Aim: find the pressure at which the lattice parameter a of InP (zinc blende) reaches 5.730 Å, within 0.007 Å. Calculations with WC in GPAW answer this. Only the settings 0, 2, 4 and 6 GPa can be computed.

The search starts at 0 GPa. The result is 5.870 Å.

The value so far is too high. Since pressure usually shortens the lattice parameters, the next setting is 4 GPa. It gives 5.769 Å.

Drawing a straight line through the last two results points to about 5.5 GPa. The next run is at 6 GPa, the nearest possible. It gives 5.727 Å.

This lies within the tolerance. The search is complete after three runs.